Picking one of the crystals that contain tungsten by its formation energy

Among 12 crystals that contain tungsten, we want one whose formation energy is -1.7813 eV/atom, within 0.0800 eV/atom. The formation energy comes from PBE calculations in SIESTA, one crystal at a time. Here is the volume per atom for each candidate, taken from earlier calculations.

```
candidate           volume per atom (Å³)
TiW2CN2 (P-6m2)                     10.2
AgW6 (Fmmm)                         16.4
Nb2WCN2 (P3m1)                      10.9
TaNbWC3 (P3m1)                      11.0
NiW3 (Fm-3m)                        15.1
Ta2Nb2WMoP6 (Amm2)                  15.6
WSnO5 (Amm2)                        14.7
TiAlPtW (P4mm)                      15.6
AgW (CsCl type)                     16.7
WMo (Cmmm)                          16.0
YTaW2Mo2 (Imm2)                     18.6
Hf2WSiO8 (I-4m2)                    12.1
```

Among crystals that contain tungsten, the formation energy is mostly higher where the volume per atom is larger. This is known from earlier results. We choose candidates with it in mind.

1. For YTaW2Mo2, the first candidate, the formation energy is 0.0971 eV/atom.
2. The result is too high, so we go to a smaller volume per atom. The next candidate is WSnO5 (volume per atom 14.7 Å³). We get -1.7777 eV/atom.

So this crystal is the one we wanted. We stop.